Finding the pressure that gives LaScO3 (P3m1) a chosen minimum direct gap

The question is which pressure brings the minimum direct gap of LaScO3 (P3m1) to 4.44 eV within 0.01 eV. It is answered by runs with rSCAN in Quantum ESPRESSO. The structures were relaxed with r2SCAN before these calculations. Runs are possible only at 0, 2, 4 and 8 GPa.

At 0 GPa, the first calculation gives 4.23 eV. At the extreme setting of the first run, the value is too low. This leaves settings on one side only. The search moves to 2 GPa. It gives 4.29 eV. A linear estimate from the last two runs puts the target at about 7.0 GPa. The closest setting on offer is 8 GPa. It gives 4.44 eV. This is within the tolerance of the target. The search ends with three runs in total.